Which of 9 crystals that contain zinc has a minimum direct gap of 0.54 eV, within 0.07 eV? Candidates are calculated one by one, using LDA (VWN) in FLEUR. All structures were first relaxed at the PBEsol level.

The mean atomic mass of each candidate is already known and is listed below.

```
candidate  structure  mean atomic mass (u)
ZnO         wurtzite                  40.7
ZnGa2Se4         I-4                  74.4
Ba2ZnN2       I4/mmm                  73.6
ZnAu2SiS4        I-4                  77.0
MgZn3S4         P3m1                  43.6
Ca2ZnN2       I4/mmm                  34.7
ZnCd2Se3        P3m1                  87.9
MgZnO2          R-3m                  30.4
Zn3Se2S         P3m1                  64.4
```

The selection draws on earlier results for crystals that contain zinc, in which a higher mean atomic mass has mostly been accompanied by a smaller minimum direct gap. Zn3Se2S was calculated first and gives 1.22 eV. The value exceeds the target. We therefore moved to ZnAu2SiS4, whose mean atomic mass is higher at 77.0 u, and obtained 0.53 eV. The result lies within tolerance of the target of 0.54 eV, so the search closes with this crystal.